## Lattice parameter a of CdO (rock salt) as a function of share of O replaced by As, and where it meets the target

We want to know at which share of O replaced by As the lattice parameter a of CdO (rock salt) comes to 4.8253 Å, give or take 0.0070 Å. The calculations were done with PET-OMat-S in UPET 0.3.1. I should say that runs are possible at 0, 3.7, 6.25 and 12.5 % and at nothing in between.

The first setting tried was 0 %, and it gave 4.7845 Å. Next comes 3.7 %, with a result of 4.8251 Å. The reason for this choice is that the first run, at an end of the available settings, gave a value that was too low, which leaves only one side open. This result is close enough to 4.8253 Å, so no further runs are needed. The search took two runs in total.